Finding the shear strain between [1-100] and [0001] that gives Ge (P6_3/mmc) the mean nearest-neighbour distance we want

Our goal here is a mean nearest-neighbour distance of 2.444 Å for Ge (P6_3/mmc), within 0.001 Å. We vary the shear strain between [1-100] and [0001] and calculate each setting with r2SCAN in VASP. The settings we can actually compute are 0, +1.5, +3 and +4.5 %, and that is the full list.

We start at +3 % and get 2.447 Å.

That is too high, and one run doesn't tell us which way to go, so we try 0 % next, which gives 2.454 Å.

The linear estimate from the last two runs puts the target at about +4.3 %. So we go to +4.5 %, the nearest setting we have, which gives 2.444 Å.

That falls inside the tolerance around the target, and we are done after three runs.